Goal: an electron affinity of 4.237 eV (tolerance 0.100 eV) among 10 films with (0001) faces that contain tin. Method: PBE in VASP, one candidate per run. From earlier calculations I already have the band gap for every candidate, as shown in the following table.

| candidate | crystal structure | film | band gap (eV) |
|---|---|---|---|
| MgSnO3(0001) | R-3 | 4.8 Å | 2.994 |
| MgCdSn2O6(0001) | – | 10 Å, Cd at the surface | 2.075 |
| ZnSnO3(0001) | R-3 | 4.8 Å | 2.374 |
| Sn3N4(0001) | P6_3/m | 6.9 Å | 0.261 |
| SiSn(0001) | P-6m2 | 21.1 Å, H-capped | 0.146 |
| Sn(0001) | P6_3/mmc | 3.9 Å, H-capped | 0.490 |
| GeSn(0001) | R-3m | 21.5 Å, H-capped | 0.000 |
| MgZnSn2O6(0001) | – | 10 Å, Zn at the surface | 2.472 |
| SnO2(0001) | P3_221 | 12.8 Å | 1.440 |
| CaMgSn2O6(0001) | – | 10 Å, Ca at the surface | 2.559 |

For films with (0001) faces that contain tin, earlier results show that a larger band gap mostly goes with a smaller electron affinity, and I choose the next candidate on that basis. Starting candidate: SnO2(0001), result 5.926 eV. Since the value exceeds the target, I took MgSnO3(0001), whose band gap is larger at 2.994 eV. The result was 2.612 eV. By a linear estimate from the last two results, the target corresponds to a band gap near 2.232 eV. The closest candidate left is ZnSnO3(0001), at 2.374 eV. It gave 4.315 eV. That matches the target of 4.237 eV within the tolerance, so this is the crystal I was after.